We used VASP with revTPSS to work out which share of Ge replaced by Si gave NbCoGe (half-Heusler) a band gap of 1.132 eV, allowing 0.010 eV either way. Only the settings 0, 25, 50, 75 and 100 % are admissible for the calculations.

To begin with we ran at 50 %, and the result was 0.997 eV. Since the result was too low and one run said nothing about the direction, the next run went at 100 %. It came out at 0.919 eV. Since the last step made things worse, we switched to the other side with a run at 25 % and got 1.091 eV. Going by a straight line through the two latest results, the target sat at roughly 7 %. The closest setting on offer was 0 %, which came out at 1.131 eV. That met the target. At 0 % we had 1.131 eV, close enough to 1.132 eV, after four runs.

All of the runs from above are collected in the table below, first to last.

```json
[
  {"share replaced (%)": 50, "band gap (eV)": 0.997},
  {"share replaced (%)": 100, "band gap (eV)": 0.919},
  {"share replaced (%)": 25, "band gap (eV)": 1.091},
  {"share replaced (%)": 0, "band gap (eV)": 1.131}
]
```